**Picking one of the crystals of three elements by its volume per atom**

Among 12 crystals of three elements, which one has a volume per atom close to 19.76 Å³? We accept anything within 0.40 Å³. Each run is a CHGNet 0.3.0 calculation in the chgnet package. One thing is known in advance: the mean atomic mass. This table gives it for each candidate.

```
candidate  structure  mean atomic mass (u)
Al2CoO4       spinel                 25.27
Ti3NiO6           R3                 29.83
NaAlO2          R-3m                 20.49
LaAu2Si2      I4/mmm                117.80
NbWO5           I4mm                 50.96
NaTiO2          R-3m                 25.71
ZnCd5O6        P-6m2                 60.29
CaBi2O4         Cmcm                 74.58
Al3CoCu         I4mm                 40.69
YAgO2       P6_3/mmc                 57.19
Mg14AlGa        Amm2                 27.31
Sc3AlN4         C2/m                 27.23
```

Here is a rule of thumb for crystals of three elements. When the mean atomic mass is higher, the volume per atom is mostly larger, too. Earlier results support this, and we use it to choose.

Take ZnCd5O6 first. It gives 15.39 Å³.

We fell short. So we pick CaBi2O4, which has a higher mean atomic mass of 74.58 u. The result is 15.91 Å³.

That is too low. So we want a crystal whose mean atomic mass is higher. We take LaAu2Si2, with a mean atomic mass of 117.80 u. It gives 19.85 Å³.

That result falls inside the tolerance. The search ends here with this crystal, after three runs.